Target: a lattice parameter a of 3.913 Å (tolerance 0.008 Å) for GeSnSe2 (single layer), to be reached by adjusting the share of Se replaced by S. Method rev-vdW-DF2, code VASP 6.6.1. Runs are possible at 0, 25, 50, 75 and 100 % only.

Run 1, at 100 %: 3.862 Å.

Because the first run sat at the edge of the range and its value was too low, the search can only move in one direction. 50 % is next and yields 3.928 Å.

The results at 50 % and 100 % lie on either side of the target. A run at 75 % gives 3.890 Å.

The target, 3.913 Å, lies between the results for 50 % and 75 %, which are adjacent settings. Both miss the tolerance. Closest: 50 % (3.928 Å). A straight line between the two points gives about 60 %.